Calculations with PBEsol in VASP 6.6.1 are used to locate the biaxial strain in the (001) plane at which ZrO2 (rutile) has an in-plane stress of -1.790 GPa, within 0.300 GPa. Calculations are available only at -1, -0.5, +0.5 and +1 %.

A first calculation at +1 % yields 3.303 GPa.

So far the value is too high. It is known that more stretching needs more tensile stress. The next run accordingly used -0.5 % and obtained -1.717 GPa.

This satisfies the tolerance around the target -1.790 GPa, and the search concludes after two runs.